### Using the biaxial strain in the (0001) plane to reach a target volume per atom for Pb2SeS (R-3m)

Here we want to know what biaxial strain in the (0001) plane brings the volume per atom of Pb2SeS (R-3m) to 27.7 Å³, within a tolerance of 0.1 Å³. Each step is a calculation with PBEsol using VASP. You cannot pick any value you like here. Runs are possible at 0, +1.5, +3 and +4.5 %, and at no other settings.

Starting at 0 %, the result is 27.0 Å³. So far the value is too low. Since stretching a crystal usually gives it more volume, the next setting should lie on the side this points to, so we try +1.5 %. It gives 27.4 Å³.

Using a straight line through the two latest results, the estimate is about +2.6 %. The closest setting we can use is +3 %, and it yields 27.7 Å³. Here the result matches the target of 27.7 Å³ within the tolerance, and the search ends.